# Search among nitrogen vacancies for a set defect formation energy

There are 10 nitrogen vacancies. We need one with a defect formation energy of 1.72 eV within 0.09 eV. Each candidate is run separately with PBE in VASP.

The candidates and their maximum shift of a host atom, as found in earlier calculations, are as follows.

```
candidate,crystal structure,defect,max. shift of a host atom (Å)
Ti3TlN,Pm-3m,"N vacancy, cell of 34 atoms",0.043
Ga4AsPN2,P3m1,"N vacancy (site 2 of 2), cell of 31 atoms",0.646
Ta3CN2,P-6m2,"N vacancy, cell of 23 atoms",0.022
Sc5InN6,C2/m,"N vacancy (next to 6 Sc), cell of 23 atoms",0.078
TaMoCN,P3m1,"N vacancy, cell of 35 atoms",0.089
Nb3Mo5N8,Pmm2,"N vacancy (site 1 of 4), cell of 31 atoms",0.060
Hf4CS2N,P-3m1,"N vacancy, cell of 31 atoms",0.032
Si2Ge3SnN8,Pm,"N vacancy (site 2 of 8), cell of 27 atoms",0.461
Al4GaInN6,P3m1,"N vacancy (site 1 of 6), cell of 35 atoms",0.360
Sc4InN5,C2/m,"N vacancy (next to 2 In and 4 Sc), cell of 29 atoms",0.139
```

In earlier results for nitrogen vacancies, maximum shift of a host atom and defect formation energy mostly move in opposite directions. A larger maximum shift of a host atom points to a lower defect formation energy. The next candidate is picked on that basis.

First candidate: the N vacancy in Nb3Mo5N8. Its defect formation energy is 1.95 eV. Too high. Next is a crystal with a larger maximum shift of a host atom: the N vacancy in Sc4InN5, at 0.139 Å. It gives 2.12 eV. For the N vacancy in Sc4InN5 the result moved away from the target. The maximum shift of a host atom is a rough guide only. We continue. As the result is too high, the N vacancy in Si2Ge3SnN8 is chosen next, its maximum shift of a host atom of 0.461 Å being larger. It produces 1.67 eV. This is the crystal in question, and the search is done.